Which of 10 crystals of space group Pm that contain nitrogen has a formation energy of -1.2276 eV/atom, within 0.0500 eV/atom? Calculations with PBEsol in SIESTA 5.4.2, one candidate at a time, can find out.

For every candidate, the volume per atom is known from previous calculations:

| candidate | volume per atom (Å³) |
|---|---|
| In3P2N | 22.064 |
| Al2InP2N | 18.418 |
| Al2B2P3N | 13.646 |
| GaIn3As2N2 | 20.205 |
| Hf5GeN8 | 15.164 |
| Ta4W2CN5 | 11.135 |
| Hf3Si2GeN8 | 13.476 |
| Ti3Si3N8 | 11.992 |
| MgGaInSnN4 | 13.901 |
| ScAlGa2N4 | 11.934 |

Among crystals of space group Pm that contain nitrogen, a larger volume per atom has mostly gone together with a higher formation energy in earlier results, and that pattern guides the search.

Starting with Al2InP2N, the calculation gives -0.4834 eV/atom. Above the target, then. Next in line is Hf3Si2GeN8, chosen for its smaller volume per atom of 13.476 Å³, and it gives -1.2700 eV/atom. That matches the target of -1.2276 eV/atom, so this crystal is the one sought.